## Locating a crystal with a set band gap among crystals that contain barium

Of 15 crystals that contain barium, which reaches a band gap of 0.85 eV, within 0.10 eV? Calculations with PBE in VASP answer this, one candidate at a time. Values of the formation energy, taken from earlier calculations, are listed for all candidates.

```
candidate,formation energy (eV/atom)
Ba2LaIrO6 (R-3),-2.325
Ba2TaInO6 (P4/mmm),-2.605
Ba6Sr6Pb4SO3 (Fmm2),-1.294
BaRu2Bi2 (I4/mmm),-0.074
Cs2BaSi4 (Ima2),-0.109
BaCdSbF (P4/nmm),-1.821
BaSrHfSnO6 (I-4),-2.814
BaCaZnN2 (Cmcm),-0.508
Ba3SiO5 (I4/mcm),-2.858
BaMg2Sb2 (P-3m1),-0.772
BaCaTi2O6 (Pmm2),-3.109
BaCaZr2O6 (P4/mmm),-3.224
BaVBi2 (I4/mmm),-0.253
BaNiCuAs2 (I-4m2),-0.570
Ba3Sr3Pb2SO (I-42m),-1.203
```

For crystals that contain barium, earlier results link a higher formation energy to a smaller band gap in most cases. The choice follows this rule.

BaCdSbF is calculated first and gives 0.31 eV. The value falls short of the target, so the next candidate has a lower formation energy. Ba2LaIrO6, at -2.325 eV/atom, gives 0.00 eV. Against the rule of thumb, Ba2LaIrO6 moved the result away from the target. The formation energy does not decide alone. As the value is too low, a candidate with a lower formation energy is selected, namely BaCaTi2O6, with -3.109 eV/atom. Its result is 2.05 eV. Drawing a straight line through the two most recent results points to a formation energy of roughly -2.650 eV/atom. Among the candidates left, Ba2TaInO6 lies closest, at -2.605 eV/atom, and its calculation returned 0.81 eV. The result is within the tolerance. This crystal is the one sought, found after four runs.